Which of 10 crystals that contain gallium has an effective electron mass of 0.11 mₑ, to within 0.01 mₑ? Candidates are calculated one after another with LDA in GPAW. The structural parameters on which these values rest were obtained in an earlier relaxation with r2SCAN.

The minimum direct gap of each candidate is known from earlier calculations and is listed below.

| candidate | structure | minimum direct gap (eV) |
|---|---|---|
| YGaO3 | P6_3/mmc | 2.84 |
| AlGa2As3 | Cm | 0.63 |
| Al5GaN6 | P31m | 3.88 |
| YGaO3 | C2/m | 3.34 |
| YAl2GaN4 | Pm | 2.72 |
| AlGa5N6 | R3 | 2.41 |
| GaB5As6 | Pmm2 | 0.39 |
| GaInTeSe | Ima2 | 0.50 |
| Mg2GaCuSe4 | I-42m | 0.89 |
| AlGa3O6 | R3 | 3.54 |

In earlier results for crystals that contain gallium, those with a larger minimum direct gap have, for the most part, a larger effective electron mass. The selection of candidates takes this into account.

The first candidate is YAl2GaN4, whose effective electron mass comes out as 0.27 mₑ.

With the value too high, AlGa2As3 is chosen next for its smaller minimum direct gap of 0.63 eV. The calculation returns 0.04 mₑ.

A straight line through the last two results puts the target at a minimum direct gap of about 1.27 eV. Among the remaining candidates, Mg2GaCuSe4 comes nearest, with 0.89 eV, and it gives 0.11 mₑ.

The deviation from the target is within the tolerance, which identifies this crystal as the one sought.